## Screening crystals that contain oxygen for a prescribed volume per atom

The aim is to find, among 13 crystals that contain oxygen, a crystal whose volume per atom is 9.83 Å³ within 0.20 Å³. Each candidate is calculated in turn with CHGNet 0.3.0 in the chgnet package. The candidates and their known mean atomic masses are listed below.

```
candidate           mean atomic mass (u)
Mg5ZnO6 (C2/m)                      23.6
NaLaTaRuO6 (F-43m)                  54.0
Ba2ZrTaO6 (P4/mmm)                  64.3
Ca2Ta2O7 (Fd-3m)                    50.4
Sr2CuWO6 (I4/m)                     51.9
NaLiNb2O6 (R3)                      31.2
MnBiO3 (R3m)                        62.4
BaSrTi2O6 (P4/mmm)                  41.7
Sr2TiSnO6 (I4/m)                    43.8
LiNbO2 (P6_3/mmc)                   33.0
Ni3GeS4O (P-6m2)                    43.7
HfTiNi2O6 (R3)                      44.0
PbSbNO2 (P4/mmm)                    75.0
```

We rely on a trend found in earlier results for crystals that contain oxygen. A higher mean atomic mass there mostly comes with a larger volume per atom. This trend informs which candidate to try.

1. Candidate 1 is BaSrTi2O6. Its volume per atom is 12.70 Å³.
2. Too high a result calls for a lower mean atomic mass. The candidate Mg5ZnO6, at 23.6 u, gives 9.73 Å³.

The crystal therefore meets the target. No further candidates were examined.